Among 11 crystals of space group Pm, we search for one with a band gap of 2.94 eV, within 0.09 eV. Candidates are calculated one at a time with HSE06@PBE in GPAW. Structural relaxation preceded these calculations and was done with PBEsol. Known values of the mean atomic mass for the candidates:

\begin{tabular}{lr}
\hline
candidate & mean atomic mass (u) \\
\hline
Ga4As2BrCl & 68 \\
Al4TeSeS2 & 47 \\
ZnBe3SeO3 & 27 \\
ZnAl2SiN4 & 25 \\
Ga4SeS3 & 57 \\
Si5PbN8 & 33 \\
Si7Ge9 & 53 \\
AlGa5As6 & 69 \\
Ag6AsPS8 & 63 \\
Al3InP4 & 40 \\
Y2Al3Ga3N8 & 36 \\
\hline
\end{tabular}

In crystals of space group Pm, earlier results link a higher mean atomic mass mostly to a smaller band gap. This trend guides which candidate comes next.

First, ZnAl2SiN4 is calculated: 3.96 eV. To lower the result, Al3InP4 is chosen for its higher mean atomic mass of 40 u. It gives 2.27 eV. Linear estimation from the last two results suggests a mean atomic mass near 34 u. Among the remaining crystals, Si5PbN8 with 33 u is closest and gives 2.90 eV. The result is within tolerance, and the search ends with this crystal after three runs.